# Matching a wanted volume per atom across crystals of space group Amm2

Which of 11 crystals of space group Amm2 reaches a volume per atom of 13.890 Å³, within 0.700 Å³? To answer this, the volume per atom is computed with MACE-MPA-0 in MACE 0.3.16 for one candidate at a time. The following table lists the known mean atomic mass of each candidate.

```
candidate     mean atomic mass (u)
Al2GaBP3N                     30.2
Pd5PtGe3                     105.0
SrSn2PbO6                     62.8
Ti3CdNi3Si2                   54.3
Nb8C3N5                       53.1
Fe3Ni2IrB6                    45.2
Al2In6SbAs7                   86.8
Ta2Cu2P3Cl3                   68.8
Hf3SnO8                       65.2
Cs2Y2Hg2SeS5                  90.3
Zr2ZnNi2Ge                    73.0
```

Earlier results for crystals of space group Amm2 indicate that a higher mean atomic mass mostly goes with a larger volume per atom, and the workflow uses this to choose among the candidates. Beginning with Ta2Cu2P3Cl3, the workflow obtains a volume per atom of 18.253 Å³. This is too high, so the next candidate should have a lower mean atomic mass. The choice is Ti3CdNi3Si2, whose mean atomic mass is 54.3 u, and it gives 14.066 Å³. Since the result lies within the tolerance around the target of 13.890 Å³, this crystal is the one sought, and the search is complete.